I ask which of 11 crystals that contain vanadium has a quasiparticle mass enhancement of 1.96, within 0.03, and calculate the quasiparticle mass enhancement one candidate at a time with PBEsol+DMFT in w2dynamics 1.1.5 on the bands of Quantum ESPRESSO 7.5. For the crystal structures, I relied on a prior relaxation performed with r2SCAN+D3(BJ). The DMFT results are for the paramagnetic state at 600 K.

The table gives the maximum lasting d-shell moment of every candidate, as obtained in earlier calculations.

| candidate | structure | max. lasting moment of a d shell (μB) |
|---|---|---|
| V2Se | P4/nmm | 0.26 |
| VSe2 | P6_3/mmc | 0.59 |
| ZrHfV2Se8 | C2/m | 1.11 |
| VSnSe4 | P2/m | 1.01 |
| VSn3Se8 | P-3m1 | 1.35 |
| VSe2 | R3m | 0.61 |
| VSe2 | CdI2 type | 0.63 |
| V3SnSe8 | P-3m1 | 0.90 |
| VP2S6 | R3 | 1.19 |
| V2WSe4S2 | P3m1 | 0.55 |
| VS6N2 | R3 | 0.15 |

For crystals that contain vanadium, earlier results indicate that the quasiparticle mass enhancement is mostly larger where the maximum lasting d-shell moment is larger. This guides my choice.

I start with VSe2 (CdI2 type), whose quasiparticle mass enhancement comes out as 1.62.

With the result below the target, I move to VSnSe4, whose maximum lasting d-shell moment of 1.01 μB is larger. The calculation gives 1.77.

Since the value is too low, the next candidate should have a larger maximum lasting d-shell moment. I take VP2S6 (1.19 μB), which yields 2.15.

From a linear estimate based on the last two results, I expect the target near a maximum lasting d-shell moment of 1.10 μB. The nearest remaining candidate is ZrHfV2Se8, at 1.11 μB, which yields 1.94.

This crystal is the one sought, as its value is close enough to 1.96 to meet the tolerance.